The search covers 15 crystals that contain lithium. Target: a maximum zone-centre phonon frequency without LO shift of 198 cm⁻¹, tolerance 20 cm⁻¹. Each candidate is calculated separately with PBEsol in SIESTA 5.4.2.

Known mean nearest-neighbour distances of the candidates, from earlier calculations, are as follows.

```
candidate      structure  mean nearest-neighbour distance (Å)
Li2AgCl3            Immm                                2.562
LiZnInS2           I-4m2                                2.582
CsRbLi4Br6          C2/m                                2.755
Li2AgSn            F-43m                                2.811
LiSbTe2             R-3m                                3.012
Li3P            P6_3/mmc                                2.483
Li2AlRu            F-43m                                2.583
LiPbBi      half-Heusler                                3.173
LiInO2              R-3m                                2.220
Na4LiH5           I4/mmm                                2.236
LiAlO2              R-3m                                1.972
LiBiSe2             R-3m                                2.829
CaLiMg2           P4/mmm                                3.110
LiZnAgS2           I-4m2                                2.509
LiIn2Pt          Heusler                                2.837
```

The choice of candidate follows a trend seen in earlier results for crystals that contain lithium. There, a larger mean nearest-neighbour distance mostly comes with a lower maximum zone-centre phonon frequency without LO shift.

1. Starting with LiZnAgS2, the calculated maximum zone-centre phonon frequency without LO shift is 494 cm⁻¹.
2. The result is above the target, so the next candidate has a larger mean nearest-neighbour distance: LiSbTe2, at 3.012 Å. It gives 225 cm⁻¹.
3. From a straight line through the two latest results, the target corresponds to a mean nearest-neighbour distance of about 3.062 Å. The next candidate is CaLiMg2, at 3.110 Å, with a result of 321 cm⁻¹.
4. Contrary to expectation, the result for CaLiMg2 moved away from the target. This shows that the mean nearest-neighbour distance does not account for everything. The search continues from here. Since the value exceeds the target, LiPbBi is chosen next for its larger mean nearest-neighbour distance of 3.173 Å. Result: 195 cm⁻¹.

With 195 cm⁻¹, LiPbBi meets the target of 198 cm⁻¹.